**Screening crystals of space group C2/m for a target band gap**

Among 9 crystals of space group C2/m, one with a band gap of 2.079 eV (tolerance 0.200 eV) is sought. Candidates are calculated one after the other with GLLB-SC in GPAW. These calculations start from structures that had previously been relaxed with PBEsol.

The mean atomic mass of each candidate is already known and is listed in the following table.

| candidate | mean atomic mass (u) |
|---|---|
| ZrHf4O10 | 64.34 |
| Si5Ge | 35.51 |
| TaAlO4 | 45.32 |
| Pb4TeSe2S | 143.30 |
| Rb2CaHfSe4 | 88.17 |
| Mg2P2O7 | 20.23 |
| Zn3Sb2S2Cl8 | 52.49 |
| V2ZnO6 | 29.25 |
| BiS2 | 91.03 |

Among crystals of space group C2/m, a higher mean atomic mass has mostly gone together with a smaller band gap in earlier results. The search uses this as a guide.

The search begins with Zn3Sb2S2Cl8. Its calculated band gap is 4.445 eV.

Since the value is too high, the next candidate is Rb2CaHfSe4, with a higher mean atomic mass of 88.17 u. Its result is 2.162 eV.

The search is complete after two runs, with this crystal as the result.